Among 8 crystals that contain aluminium, the search looks for one with a formation energy of -0.495 eV/atom, within 0.080 eV/atom. Each candidate is calculated separately with PBE in VASP 6.6.1.

Values of the mean nearest-neighbour distance, known from earlier calculations, are available for every candidate:

```
candidate,structure,mean nearest-neighbour distance (Å)
AlIn2SbP2,I4mm,2.6242
AlCuTe2,I-42d,2.6192
CaAl2PbO6,P4/mmm,2.0446
Zr3Hf3Al6C10,P3m1,2.1438
BaScAlB2O7,R3,1.5904
Al5CoAg2,P-3m1,2.6992
Zr10Al3Sb3,P-62m,2.8589
Al8CoCuRh2,Cmmm,2.4999
```

The choice of candidate follows a trend from earlier results for crystals that contain aluminium: where the mean nearest-neighbour distance is larger, the formation energy is mostly higher as well. The first run, for BaScAlB2O7, yields a formation energy of -2.923 eV/atom. To raise the result, the search moves to a larger mean nearest-neighbour distance, choosing Al8CoCuRh2 (2.4999 Å). Its result is -0.460 eV/atom. The result is close enough to the target, and the search stops at this crystal.